At what thickness of a film with (001) faces does the surface energy of ZrSi2 (Cmcm) reach 1.855 J/m², to within 0.007 J/m²? We answer this with calculations using PBEsol in VASP 6.6.1. It should be borne in mind that the computations are limited to 5.5, 7.3, 9.1 and 11 Å.

The first run, at 9.1 Å, gives 1.739 J/m². The result falls short of the target, and one run gives no sense of direction, so the next trial is at 7.3 Å. It returns 1.747 J/m². Since the last step helped without reaching the target, we carry on to 5.5 Å and find 1.852 J/m². This lies within the tolerance, so we are finished after three runs.